The minimum direct gap of ZrSnPb2O6 (Pmm2) should come to 2.678 eV, within 0.006 eV. I search over the biaxial strain in the (001) plane, with PBEsol in the unnamed plane-wave code. My choice is limited to -1, 0, +1 and +2 %.

Starting point 0 %. Result: 2.714 eV. Too high, direction unknown. I try +2 % and get 2.629 eV. Drawing a straight line through the last two results, I expect the target at about +0.8 %. At +1 %, the nearest setting, the result is 2.675 eV. That meets the target of 2.678 eV, and I end the search.

The runs described above, in the order they were made:

```
strain (%),minimum direct gap (eV)
0,2.714
2,2.629
1,2.675
```